### Locating the target shear modulus in a screen of crystals that contain arsenic

Using SevenNet-l3i5 in SevenNet, we calculate the shear modulus of 12 crystals that contain arsenic one by one until one reaches 20.3 GPa within 1.0 GPa.

Earlier calculations have already provided the volume per atom of every candidate:

```
candidate      structure  volume per atom (Å³)
Ga2In3As5             C2                27.229
Nb2As3              C2/m                19.222
Al3As2P             P3m1                22.476
Hf3As2              C2/m                19.560
AlAs         zinc blende                23.575
Al3As3N8              Pm                12.061
CaLaPd4As4          C2/m                19.731
NiPtAs4           P2_1/c                17.430
Al2Ga2AsP3          Fmm2                21.431
SrCoNiAs2          I-4m2                18.240
GaIn3Sb2As2          R3m                31.499
AlIn2SbAs2          Imm2                29.789
```

Among crystals that contain arsenic, a larger volume per atom has mostly gone with a lower shear modulus in earlier results, and the choice follows this.

1. The first candidate is Al3As2P, with a shear modulus of 34.3 GPa.
2. Since the value is too high, we pick Ga2In3As5, whose volume per atom is larger at 27.229 Å³. The result is 25.2 GPa.
3. A straight line through the last two results puts the target at a volume per atom of about 29.788 Å³. Of the remaining candidates, AlIn2SbAs2 comes nearest (29.789 Å³) and gives 20.4 GPa.

This crystal is therefore the one looked for. Search complete after three runs.